Using r2SCAN in GPAW, candidates among 12 crystals of four elements are calculated one by one until one has a volume per atom within 0.700 Å³ of 17.089 Å³. For all candidates, the mean atomic mass is given below:

```
candidate    structure  mean atomic mass (u)
ZrHf4NbN6         P3m1                 81.84
BaCaFeH6         F-43m                 26.59
RbAuH2S2            Pm                 58.10
ZnCd3Se3S         Amm2                 83.95
GaCuHg2S4         Ama2                 82.84
Si3Ge3SnC         P3m1                 54.11
Ti2V2Si3Ge        Pmmm                 44.31
ZrTiNb4Si12         P2                 47.10
Mg3Zn3Te5S        P3m1                 78.26
Zr2HfTiSi4          Pm                 65.14
Cd3HgTe2S2        P3m1                107.14
YMgScOs          F-43m                 87.10
```

Guide for the choice: in earlier results for crystals of four elements, the volume per atom is mostly larger where the mean atomic mass is higher.

The search begins with BaCaFeH6, which gives 11.749 Å³.

To bring the value up, Ti2V2Si3Ge is taken next, since its mean atomic mass is higher (44.31 u). The result is 14.042 Å³.

From the last two results, a linear estimate points to a mean atomic mass of about 67.86 u. Of the remaining crystals, Zr2HfTiSi4, at 65.14 u, is nearest. It gives 16.822 Å³.

Here the crystal meets the target of 17.089 Å³, and no further candidates need checking.